### Finding the biaxial strain in the (10-10) plane at which In6As5N (P31m) reaches a target in-plane stress

Goal: find the biaxial strain in the (10-10) plane that gives In6As5N (P31m) an in-plane stress of 0.082 GPa, to within 0.020 GPa. Method: CHGNet 0.3.0+D3(BJ) in the chgnet package. Only -1, -0.5, +0.5 and +1 % can be used as settings.

At −0.5 %, the first run gives −0.055 GPa.

So far the value is too low. Physics helps here: more stretching needs more tensile stress. The next run therefore uses +0.5 % and gives 0.091 GPa.

Close enough. The search stops after two runs.